## Finding the share of Sb replaced by As that gives Ga2SbP (P-4m2) a target bulk modulus

This search asks at which share of Sb replaced by As the bulk modulus of Ga2SbP (P-4m2) reaches 65 GPa, within 1 GPa. PBE calculations in the unnamed plane-wave code answer it. Runs exist only at the following settings: 0, 33.3, 66.7 and 100 %.

We start at 0 % and obtain 56 GPa. A value that is too low at the outermost setting leaves only one direction open. The search therefore tries 33.3 % next and obtains 61 GPa.

The last two runs, joined by a straight line, point to about 60 %. The closest available setting, 66.7 %, gives 65 GPa. With this result inside the tolerance, the search is complete.